**Matching a set formation energy: survey of crystals that contain nickel**

We require a crystal, from 12 crystals that contain nickel, whose formation energy is −0.369 eV/atom (tolerance 0.020 eV/atom). Each candidate is calculated in turn with VASP at the PBE level.

Earlier calculations give the following values of mean nearest-neighbour distance for the candidates.

```
candidate            mean nearest-neighbour distance (Å)
NiCuAgPt (Pmmm)                                    2.630
Ni3Mo (Pmmn)                                       2.509
NiPtRu2 (C2/m)                                     2.620
Ni2AuIr (Pmmm)                                     2.577
FeCo3Ni3Pt (P4mm)                                  2.513
Co2NiS4 (C2/m)                                     2.247
Fe2Co2NiPd (P4/mmm)                                2.454
MnCoNi6 (C2/m)                                     2.485
Ni6Pd (R-3)                                        2.487
Co3Ni3Ru2 (P4mm)                                   2.532
NiSnBi2O8 (C2/m)                                   1.942
Ni4Si3Sn (R3)                                      2.371
```

In crystals that contain nickel, earlier calculations show the formation energy tending to be higher when the mean nearest-neighbour distance is larger. Candidates are chosen with this in mind.

1. The first candidate is Co3Ni3Ru2, with a formation energy of 0.144 eV/atom.
2. Being too high, this points towards a smaller mean nearest-neighbour distance. The candidate Co2NiS4, with a mean nearest-neighbour distance of 2.247 Å, gives −0.373 eV/atom.

The result lies within tolerance of the target of −0.369 eV/atom, so the search closes with this crystal.